A series of PBE calculations with the unnamed code was used to identify the biaxial strain in the (001) plane at which the band gap of NbAlO4 (C2/m) comes to 3.67 eV, within 0.01 eV. Calculations are available only at the following settings: -4.5, -3, -1.5 and 0 %.

The first run, at −1.5 %, gives 3.62 eV. This is too low, and since the direction of change is not yet known, a second run was made at −4.5 %. It gives 3.71 eV. A straight line through the last two runs reaches the target at about −3.2 %. The nearest available setting, −3 %, gives 3.67 eV. With the target of 3.67 eV reproduced within the tolerance, the search is complete.